## Adjusting thickness of a film with (110) faces to obtain a given mean nearest-neighbour distance for TaC (zinc blende)

The question is at which thickness of a film with (110) faces the mean nearest-neighbour distance of TaC (zinc blende) reaches 2.033 Å, within 0.001 Å. I answer it with PET-OMat-S calculations in UPET 0.3.1. My calculations are restricted to the settings 6.7, 8.4, 10.1 and 11.8 Å, so I cannot evaluate any value in between.

The first run, at 8.4 Å, gives 2.044 Å. The result exceeds the target. To see which way to move, I make a second run at 11.8 Å, which gives 2.056 Å.

That was the wrong direction. Next I take 6.7 Å, on the other side, with a result of 2.033 Å. With this the target is met, and I close the search after three runs.